### Screening crystals that contain bismuth for a chosen maximum zone-centre phonon frequency without LO shift

The target is a maximum zone-centre phonon frequency without LO shift of 542 cm⁻¹, within 10 cm⁻¹. The candidates are 10 crystals that contain bismuth. Each run uses PBEsol in Quantum ESPRESSO on one candidate. The mean nearest-neighbour distance of each candidate is known from earlier calculations. The table lists these values.

| candidate | structure | mean nearest-neighbour distance (Å) |
|---|---|---|
| CaAuBi | half-Heusler | 2.965 |
| GaBiN2 | P-4m2 | 2.082 |
| Li3BiO4 | I-42m | 1.970 |
| Li3Bi | P6_3/mmc | 2.742 |
| Cs2AgBiCl6 | Fm-3m | 2.874 |
| YBi | rock salt | 3.119 |
| YBi2O4F | P4/mmm | 2.352 |
| CoBi | NiAs type | 2.638 |
| LiBiF6 | R-3 | 2.022 |
| BiOF | R-3m | 2.337 |

Among crystals that contain bismuth, a larger mean nearest-neighbour distance mostly goes with a lower maximum zone-centre phonon frequency without LO shift. The search uses this to pick candidates.

A first calculation for YBi yields a maximum zone-centre phonon frequency without LO shift of 147 cm⁻¹. This result is too low. A crystal with a smaller mean nearest-neighbour distance is therefore next. This is LiBiF6, with a mean nearest-neighbour distance of 2.022 Å. It gives 538 cm⁻¹. The target of 542 cm⁻¹ is reached within the tolerance. This crystal is the answer, found after two runs.